### Which biaxial strain in the (0001) plane gives ZrSn3S8 (R-3m) the wanted mean nearest-neighbour distance

Runs with PBE in GPAW determine at which biaxial strain in the (0001) plane the mean nearest-neighbour distance of ZrSn3S8 (R-3m) equals 2.600 Å, within 0.001 Å. We can run calculations only at -0.75, 0, +0.75 and +1.5 %.

The search begins at 0 %, with a result of 2.596 Å.

The value so far is too low. Since stretching a crystal usually moves its atoms apart, the search moves to +0.75 %, which gives 2.600 Å. The target of 2.600 Å is met within the tolerance, so no further run is needed.